### Finding the biaxial strain in the (001) plane that gives CsBr (rock salt) a target band gap

We search for the biaxial strain in the (001) plane that sets the band gap of CsBr (rock salt) to 5.46 eV within 0.01 eV. Each run uses HSE06 in VASP 6.6.1. The geometries come from an earlier relaxation with PBE. Calculations are available only at -4.5, -3, -1.5 and 0 %.

The initial setting is -4.5 %. It yields 5.55 eV.

The first run used a setting at one end of the range and gave a value that is too high. Only settings on one side remain. The next run therefore uses -1.5 %, which gives 5.46 eV.

This agrees with the target within the tolerance, and the search ends.